## A target formation energy among crystals of space group Cmmm

Which of 10 crystals of space group Cmmm has a formation energy of −0.5701 eV/atom, within 0.1000 eV/atom, is determined by calculating the formation energy for one candidate at a time with PBEsol in GPAW.

The table below lists the mean nearest-neighbour distance of each candidate, taken from earlier calculations.

```
candidate	mean nearest-neighbour distance (Å)
ZrHfCo4Ge4	2.41
Ti2GeO	2.15
NbCrS4	2.33
LaNbO4	2.04
TaWSe4	2.50
SiSn3O8	1.91
WMo3	2.71
VW2MoSi8	2.58
Ba3Ti2PbO9	2.15
La3Al2FeO9	2.04
```

Among crystals of space group Cmmm, a larger mean nearest-neighbour distance has mostly gone with a higher formation energy in earlier results. The choice of candidate is guided by this.

The formation energy of WMo3, taken first, comes out as 0.0022 eV/atom.

A smaller mean nearest-neighbour distance is sought because the last value is too high. The candidate VW2MoSi8 (2.58 Å) is taken and gives −0.5024 eV/atom.

This crystal is therefore the one sought, and the search ends after two runs.